**Searching crystals of 5 elements for a wanted maximum zone-centre phonon frequency without LO shift**

We are looking for a crystal among 11 crystals of 5 elements whose maximum zone-centre phonon frequency without LO shift is 799.79 cm⁻¹ to within 20.00 cm⁻¹. The maximum zone-centre phonon frequency without LO shift is calculated for one candidate after another, using PBEsol in the unnamed code.

For each candidate, the mean nearest-neighbour distance is known from previous calculations. These values are collected here.

```
candidate     structure  mean nearest-neighbour distance (Å)
YMgGaSnN4            Pm                               2.0420
SrHfTiSnO6         Pmm2                               2.0282
CdCu2SiSe2S2       Fmm2                               2.2714
CdCuAgSiS4          I-4                               2.2563
KBe2BO3F2           R32                               1.5960
BaSrTiNbO6        F-43m                               2.1536
BaSrHfPbO6         Pmm2                               2.2135
CdCu2SiSeO3          Cm                               1.8997
CdAg2GeSe2S2       Fmm2                               2.3825
MgCu2SiSe2S2       Fmm2                               2.2573
MgAg2GeSe2S2       Fmm2                               2.3702
```

Our choice was guided by earlier results for crystals of 5 elements, which show that those with a larger mean nearest-neighbour distance mostly have a lower maximum zone-centre phonon frequency without LO shift.

1. We begin the search with CdAg2GeSe2S2 and obtain a maximum zone-centre phonon frequency without LO shift of 338.93 cm⁻¹.
2. That is too low. The next candidate should have a smaller mean nearest-neighbour distance, so we choose SrHfTiSnO6, with 2.0282 Å, and obtain 787.82 cm⁻¹.

This crystal is therefore the one we set out to find, with 799.79 cm⁻¹ as the target, and no further candidates needed checking.